Using r2SCAN in VASP 6.6.1, I searched for the thickness of a film with (010) faces at which the density of states near the Fermi level of Ta2NbN3 (Amm2) equals 0.480 states/eV per atom, within a tolerance of 0.003 states/eV per atom. Before these calculations, the structures were relaxed with PBEsol. Only the settings 4.4, 5.9, 7.3 and 8.8 Å can be run, and no values in between.

The calculation at 4.4 Å, the first of the series, gave 0.888 states/eV per atom.
With the extreme setting of the first run giving too high a result, every remaining candidate lay on a single side of it. Of these, 7.3 Å was tried next, and the calculation returned 0.489 states/eV per atom.
The last step went the right way but not far enough, so I went further, to 8.8 Å. It gave 0.482 states/eV per atom.
As this is within the tolerance, no further runs were needed. The search took three runs in total.